At what thickness of a film with (010) faces does the band gap of CaCl2 (Pnnm) reach 5.931 eV, to within 0.004 eV? This question is addressed here by calculations with r2SCAN+D3(BJ) in VASP. Relaxation of the crystal structures was carried out in advance with r2SCAN. The set of settings at which calculations were possible is limited to 6.5, 9.7, 13 and 16.2 Å.

The starting point is 13 Å, for which the calculation returns 5.920 eV. The value lies below the target. To establish the direction in which to proceed, a second run is made at 6.5 Å, with the result 6.007 eV. The target therefore lies between the results at 6.5 Å and 13 Å, and the next calculation is placed at 9.7 Å, between the two. It gives 5.929 eV. This lies within the tolerance around the target of 5.931 eV, and the search ends after three runs.